Tuning the density of Si7Ge3Sn2 (Cm) by strain along [001] under uniaxial stress

Aim: find the strain along [001] under uniaxial stress at which Si7Ge3Sn2 (Cm) has a density of 3.716 g/cm³ (tolerance 0.004 g/cm³). Method: GFN1-xTB, run in tblite. The available settings are -1.5, 0, +1.5 and +3 %. No runs are possible between or beyond them.

Began at 0 % and got 3.776 g/cm³.

The result is too high, and stretching a crystal usually lowers its density. Moved to +3 % accordingly, which gives 3.718 g/cm³.

Inside the tolerance, so search finished. Total: two runs.